## Finding a target basal-plane phonon-limited resistivity at 300 K among crystals that contain aluminium

The question was which of 8 crystals that contain aluminium had a basal-plane phonon-limited resistivity at 300 K of 23.35 μΩ cm, within 1.00 μΩ cm. We calculated the basal-plane phonon-limited resistivity at 300 K one candidate at a time, with PBEsol in the unnamed plane-wave code.

The table shows the Drude plasma energy of the candidates, as found in earlier calculations.

```
candidate          Drude plasma energy (eV)
Al2CuRh (P3m1)                         6.31
TiAlMo2 (P4/mmm)                       4.70
SrAl2Ga2 (P-3m1)                       4.88
BaMgAl3 (I-4m2)                        3.83
Ti2Al (P6_3/mmc)                       3.29
AlCu2Pt (I-4m2)                        6.89
AlCu2Mo3 (P4/mmm)                      5.08
TiTaAlW (P4mm)                         3.04
```

Among crystals that contain aluminium, a higher Drude plasma energy had mostly gone with a lower basal-plane phonon-limited resistivity at 300 K in earlier results. We used this to choose.

The first candidate was AlCu2Mo3. Its basal-plane phonon-limited resistivity at 300 K came out as 14.16 μΩ cm. The value fell short, so we moved to a lower Drude plasma energy. TiAlMo2, at 4.70 eV, gave 46.44 μΩ cm. Fitting a straight line to the last two results gave a Drude plasma energy of about 4.97 eV. The next run was on SrAl2Ga2, with 4.88 eV. The value was 23.19 μΩ cm. This was the crystal we were looking for. The search stopped.